Identifying a crystal with a prescribed volume per atom among crystals of three elements

The aim is to identify which of 10 crystals of three elements has a volume per atom of 16.8 Å³, to within 0.7 Å³. The volume per atom is calculated with PBEsol in SIESTA, one candidate at a time. The table below gives the mean atomic mass of the candidates, known before the search begins.

```
candidate  structure  mean atomic mass (u)
Ba4PbO5       I4/mmm                  83.7
LiIn2Bi      Heusler                 111.4
NiAg5Sn2        Pmm2                 104.4
Zr4CoCu         I422                  81.2
CsAgF3        I4/mcm                  59.6
Sr3V2O7       I4/mmm                  39.7
CuAgI2         P-4m2                 106.3
Nb2GeC      P6_3/mmc                  67.6
MgZn2O3         C2/m                  33.8
Ba4TeSe3       Pm-3m                 114.2
```

The choice of candidates draws on earlier results for crystals of three elements, which indicate that a higher mean atomic mass mostly goes together with a larger volume per atom.

For Sr3V2O7, the first crystal considered, the volume per atom comes out as 12.1 Å³.

The result is below the target, which points to a crystal with a higher mean atomic mass. For Nb2GeC, with a mean atomic mass of 67.6 u, the value obtained is 14.2 Å³.

A straight line through the last two results places the target at a mean atomic mass of about 102.1 u. Of the remaining candidates, NiAg5Sn2 comes nearest, with 104.4 u, and it gives 17.4 Å³.

As this value is within the tolerance of the target, the search is concluded, and this crystal is the one sought.